How the strain along [0001] under uniaxial stress sets the mean nearest-neighbour distance of Zn3CdTe4 (P3m1)

We look for the strain along [0001] under uniaxial stress that brings the mean nearest-neighbour distance of Zn3CdTe4 (P3m1) to 2.704 Å, with a tolerance of 0.001 Å. The calculations use PBE as implemented in GPAW. The choice is restricted to the settings 0, +0.5, +1 and +1.5 %, since runs are possible at these values only.

A first calculation at 0 % yields 2.693 Å. So far the value is too low. Since stretching a crystal usually moves its atoms apart, the next run moves to the side that this points to, with +1 %, and gives 2.704 Å. Since this lies within the tolerance, no further runs are needed.